We seek, among 9 crystals that contain titanium, a crystal with a volume per atom of 15.7 Å³ to within 0.3 Å³. Each candidate is calculated in turn with PBEsol+D3, using GPAW 26.7.0.

Each candidate's mean atomic mass is known beforehand, as the following table shows.

| candidate | mean atomic mass (u) |
|---|---|
| TiAl3 (Cu3Au type) | 32 |
| TiB2 (P6/mmm) | 23 |
| TiO (WC type) | 32 |
| TiSe (NiAs type) | 63 |
| TiRh3 (Cu3Au type) | 89 |
| BaTiO3 (Amm2) | 47 |
| TiCo (CsCl type) | 53 |
| TiAu (WC type) | 122 |
| TiAu (P4/nmm) | 122 |

Earlier results for crystals that contain titanium show that those with a higher mean atomic mass mostly have a larger volume per atom as well, and this guides the choice among the candidates.

The first candidate is TiO, whose volume per atom comes out as 9.3 Å³. This is too low, so a crystal with a higher mean atomic mass comes next: TiAu (P4/nmm), whose mean atomic mass is 122 u. It gives 16.0 Å³. With this value inside the tolerance, the crystal in question has been found.